Among 16 films that contain gallium, a crystal is sought whose ionisation energy is 5.771 eV ± 0.100 eV. Candidates are calculated one by one with HSE06@PBE in GPAW 26.7.0. The geometries were taken from a prior relaxation with r2SCAN. For each candidate, the band gap is available from earlier calculations. The values are these:

| candidate | crystal structure | film | band gap (eV) |
|---|---|---|---|
| AlGaAsP(11-20) | P3m1 | 7.9 Å | 2.3 |
| Ga2InAs3(010) | Cmc2_1 | 3.5 Å | 2.3 |
| Al4GaAs5(010) | Cm | 4.0 Å | 2.6 |
| AgGaS2(110) | I-42d | 4.1 Å | 3.6 |
| Ga2O3(0001) | R-3c | 6.7 Å | 4.7 |
| GaB2N3(100) | Imm2 | 6.8 Å | 3.4 |
| AlGaInP3(010) | Cm | 5.9 Å | 1.3 |
| Ga3InAs2P2(010) | Cm | 6.0 Å | 1.0 |
| Ga6Sb2AsP3(100) | C2 | 12.3 Å | 1.4 |
| AlGaO3(010) | Cc | 11.2 Å | 4.9 |
| Ga3As2P(010) | Imm2 | 11.8 Å | 1.6 |
| AlGa2AsP2(11-20) | P3m1 | 3.9 Å | 2.7 |
| LiGaSe2(110) | I-42d | 8.3 Å | 3.4 |
| AlGaS3(010) | Cc | 12.8 Å | 3.2 |
| LiGaO2(010) | Pna2_1 | 9.6 Å | 4.5 |
| Al4GaSb5(010) | Imm2 | 10.9 Å | 1.1 |

In earlier results for films that contain gallium, the ionisation energy mostly rises with the band gap: a larger band gap goes with a higher ionisation energy. The candidates are chosen accordingly.

1. GaB2N3(100) is calculated first. Its ionisation energy is 6.653 eV.
2. Too high. Next: AlGaAsP(11-20), with a smaller band gap (2.3 eV). Result: 5.798 eV.

The tolerance is met, and this crystal is the one looked for. The search took two runs.